The task is to identify which of 11 crystals that contain tungsten has a minimum direct gap of 1.218 eV, within 0.020 eV. The minimum direct gap is calculated with optB88-vdW in CP2K 2026.2, one candidate at a time. The geometries were taken from an earlier relaxation with PBE+D3(BJ). As a basis for the selection, the table lists the previously known mean atomic mass of each candidate.

| candidate | structure | mean atomic mass (u) |
|---|---|---|
| WMoSe4 | Pmma | 99 |
| WMo2Se4S2 | Cm | 84 |
| WSeS | P-6m2 | 98 |
| W4Se3S5 | P3m1 | 94 |
| W2TeSe3 | Imm2 | 122 |
| WMo2Se3S3 | Cm | 79 |
| WS2 | P6_3/mmc | 83 |
| WMoSe3S | Cm | 91 |
| WMoTeS3 | P3m1 | 84 |
| WTeS | Cm | 114 |
| WMoTe4 | Cm | 132 |

For crystals that contain tungsten, earlier results indicate that the minimum direct gap is mostly smaller where the mean atomic mass is higher. This trend is used to choose the next candidate. The search begins with W2TeSe3, which gives 0.953 eV. Since the result is too low, the search moves to a lower mean atomic mass. The candidate WSeS, whose mean atomic mass is 98 u, gives 0.959 eV. The value is below the target. A lower mean atomic mass is therefore sought, and WMo2Se4S2 (84 u) is calculated next, giving 1.208 eV. It is thus the crystal that was sought, and the search ends here.